Task: among 14 films with (001) faces that contain phosphorus, find one with a work function of 4.663 eV, within 0.040 eV. The work function is calculated one candidate at a time with PBEsol in VASP.

For each candidate, earlier calculations have already given the mean nearest-neighbour distance:

```
candidate      crystal structure                    film  mean nearest-neighbour distance (Å)
ErP(001)               rock salt                   5.6 Å                               2.7777
GdP(001)               rock salt                  14.1 Å                               2.7988
Fe5B3P2(001)                   –   7 Å, P at the surface                               2.0121
Ga2AsP(001)                 C2/m                  13.4 Å                               2.3818
Pd3As4P2(001)                  –   9 Å, P at the surface                               2.3295
CuP2(001)                 P2_1/c                   3.4 Å                               2.1681
TaP4(001)                   C2/c                   5.5 Å                               2.2577
Pt2As3P(001)                   –  11 Å, P at the surface                               2.4524
InP(001)               rock salt                  13.7 Å                               2.6981
WP(001)                     Pnma                   9.3 Å                               2.4373
Y2Al3AsP(001)                  –  14 Å, P at the surface                               2.6595
CoP(001)                    Pnma                  13.7 Å                               2.1762
GaP(001)               rock salt                  10.2 Å                               2.4728
NiP(001)                    Pbca                   8.9 Å                               2.1925
```

Among films with (001) faces that contain phosphorus, those with a larger mean nearest-neighbour distance mostly have a smaller work function, according to earlier results. The choice follows that.

1. To begin, Pt2As3P(001) was calculated. It gives 4.928 eV.
2. Too high. A crystal with a larger mean nearest-neighbour distance comes next: Y2Al3AsP(001), at 2.6595 Å. It gives 3.542 eV.
3. The last two points suggest, on a straight line, a mean nearest-neighbour distance of about 2.4920 Å. With 2.4728 Å, GaP(001) is the closest remaining choice, giving 4.680 eV.

That matches 4.663 eV within the tolerance, so this is the crystal.